### A search among crystals of three elements for a given volume per atom

Among 15 crystals of three elements, one with a volume per atom of 17.11 Å³ (tolerance 1.00 Å³) is sought. Candidates are calculated one after the other with LAK in VASP. To guide the choice, the table below gives the known mean atomic mass of every candidate.

\begin{tabular}{lrr}
\hline
candidate & structure & mean atomic mass (u) \\
\hline
Ba4Se3S & Pm-3m & 102 \\
Y6Al2C & Fm-3m & 67 \\
TaNbW2 & F-43m & 160 \\
CsMnBi & P4/nmm & 132 \\
InNi2Au & P4/mmm & 107 \\
Zr3GeO8 & P-43m & 40 \\
Si3Sn2Pb3 & P3m1 & 118 \\
NaAgO & I4/mmm & 49 \\
ZrPdSn & half-Heusler & 105 \\
YGaN2 & P4/mmm & 47 \\
Nb5C2N3 & P-6m2 & 53 \\
AlInP2 & Pmn2\_1 & 51 \\
LiAl2Pd & Heusler & 42 \\
Ba3SnO & Pm-3m & 109 \\
In3Pd8Sb & P-6m2 & 110 \\
\hline
\end{tabular}

Since earlier results for crystals of three elements show that a higher mean atomic mass mostly goes with a larger volume per atom, the mean atomic mass serves as a guide in this search. The first candidate is AlInP2, and its volume per atom comes out as 23.53 Å³. This is too high, so a crystal with a lower mean atomic mass is next: Zr3GeO8, whose mean atomic mass is 40 u. It gives 11.14 Å³. From a linear estimate through the last two results, the target lies near a mean atomic mass of 45 u. The closest remaining candidate is YGaN2, at 47 u, which gives 12.93 Å³. That is below the target, so we choose NaAgO, whose mean atomic mass of 49 u is higher. It gives 17.72 Å³. It matches the target of 17.11 Å³ within the tolerance, and the search stops after four runs.